# Control of the lattice parameter a of Ca3BiN (Pm-3m) by way of the pressure

For Ca3BiN (Pm-3m), the lattice parameter a is to be brought to 4.8299 Å, within 0.0030 Å, by varying the pressure. Calculations with AM05 in ABINIT 10.8.3 supply the values. Runs can be performed at 0, 0.5, 1 and 2 GPa and at no other settings.

At 0 GPa, the starting point, the result is 4.8554 Å.
It is established that pressure usually shortens the lattice parameters. With the value so far too high, the search continues at 0.5 GPa. The result is 4.8415 Å.
The last two runs, joined by a straight line, meet the target near 0.92 GPa. Of the available settings, 1 GPa is closest. It gives 4.8281 Å.
The target was 4.8299 Å. This result is within the tolerance, so no further run is needed.